Finding the pressure that gives Zr4HfO10 (R-3m) a chosen minimum direct gap

The goal here is to find the pressure at which Zr4HfO10 (R-3m) has a minimum direct gap of 4.38 eV, within 0.01 eV. We answer this with r2SCAN, using the unnamed code. You may choose only among 0, 5, 10, 15 and 20 GPa, since no other settings can be run.

A first calculation at 5 GPa yields 4.31 eV.

This is too low, and a single run does not show which way to go. So a second run is made at 10 GPa. It gives 4.38 eV.

This is within the tolerance, so the search ends after two runs.